The Fermi velocity of GeSn (I-4m2) depends on the pressure. We seek the setting that gives 12.80 ×10⁵ m/s, within 0.03 ×10⁵ m/s, using calculations with PBEsol+SOC in VASP. Only the settings 0, 2, 4 and 6 GPa may be used for runs. Intermediate values are not accessible.

Starting at 6 GPa, we obtain 13.19 ×10⁵ m/s. The first run was made at the extreme setting, and the value obtained is too high. Only settings on one side remain, so 4 GPa is taken next. It gives 13.00 ×10⁵ m/s.

From a linear estimate based on the last two runs, the target should be reached at about 1.9 GPa. The run at 2 GPa, the nearest possible setting, gives 12.79 ×10⁵ m/s. This agrees with the target within the tolerance, and the search concludes.

All of the runs described so far are summarised below in the order of their execution.

| pressure (GPa) | mean Fermi velocity (×10⁵ m/s) |
|---|---|
| 6 | 13.19 |
| 4 | 13.00 |
| 2 | 12.79 |